We searched 15 crystals that contain cadmium for a maximum zone-centre phonon frequency without LO shift of 394 cm⁻¹ (tolerance 20 cm⁻¹), calculating one candidate after another with PET-MAD-S 1.6 in UPET 0.3.1. From earlier calculations, the candidates have the following bulk moduli:

| candidate | structure | bulk modulus (GPa) |
|---|---|---|
| Cd6Te2Se3S | C2/m | 54 |
| LaCd2Ru2B | P4/mmm | 128 |
| Cd3TeSeS | Cm | 47 |
| Cd5Hg3SeS7 | P3m1 | 57 |
| Cd2SbI | P4/mmm | 39 |
| Zn2Cd2TeSe3 | Pmm2 | 50 |
| Cd3Pt2Sn | R3m | 94 |
| Rb2CdPbBr6 | P4/mmm | 22 |
| MgCd2HgTe4 | Amm2 | 38 |
| Cd7Se5S2 | Immm | 69 |
| ZrCdN2 | P3m1 | 166 |
| Zn3Cd2SeS4 | I-4m2 | 66 |
| LiCdPtSn | F-43m | 98 |
| ZnCd3Se4 | Cm | 50 |
| MgCdGe2O6 | R3 | 174 |

For crystals that contain cadmium, earlier results show that a higher bulk modulus mostly goes with a higher maximum zone-centre phonon frequency without LO shift. The choice of candidate follows this.

1. The search starts with MgCdGe2O6, giving 706 cm⁻¹.
2. That is too high, so next is a crystal with a lower bulk modulus: Cd3Pt2Sn, at 94 GPa. It gives 155 cm⁻¹.
3. A linear estimate from the last two points suggests a bulk modulus near 129 GPa. The closest remaining candidate is LaCd2Ru2B, at 128 GPa, giving 419 cm⁻¹.
4. The result is above the target, so we moved to LiCdPtSn, whose bulk modulus is lower at 98 GPa. It gives 305 cm⁻¹.

The closest result was 419 cm⁻¹, obtained for LaCd2Ru2B. That is not close enough, as the results and the guiding rule indicate a bulk modulus between 98 GPa and 128 GPa, and no candidate left untried lies in that range. The search therefore closes without a result.